At which biaxial strain in the (11-20) plane does the maximum zone-centre phonon frequency without LO shift of CdZnS2 (P3m1) come to 324.81 cm⁻¹, within 0.80 cm⁻¹? Calculations with PBEsol, run in VASP, are used to settle this. No runs can be made between the listed settings, which are -3, -2, -1 and 0 %.

Starting at -1 %, the workflow obtains 330.90 cm⁻¹.
As the result is too high and the direction of change is not yet known, the workflow tries 0 % next and obtains 325.14 cm⁻¹.
The result is within the tolerance, so the workflow accepts it and stops the search.